The aim was to find which of 8 crystals of space group P-43m that contain arsenic had a minimum optical phonon frequency of 72.1 cm⁻¹, within 5.0 cm⁻¹. The minimum optical phonon frequency was calculated for one candidate at a time with LDA in CP2K.

The following table lists the mean atomic mass of each candidate, which was known before any calculation.

\begin{tabular}{lr}
\hline
candidate & mean atomic mass (u) \\
\hline
AlB3As4 & 44.9 \\
In4AsN3 & 72.0 \\
Ga3AlAs4 & 67.0 \\
Al4AsN3 & 28.1 \\
Ga4AsN3 & 49.5 \\
B4AsN3 & 20.0 \\
Al4As3P & 45.5 \\
AlIn3As4 & 83.9 \\
\hline
\end{tabular}

Among crystals of space group P-43m that contain arsenic, a higher mean atomic mass mostly went with a lower minimum optical phonon frequency in earlier results, and the search made use of this.

The first candidate was AlB3As4, with a minimum optical phonon frequency of 144.4 cm⁻¹.

This was too high, so a crystal with a higher mean atomic mass came next: Ga3AlAs4, with a mean atomic mass of 67.0 u. It gave 69.5 cm⁻¹.

This was the crystal that had been looked for, and the search ended after two runs.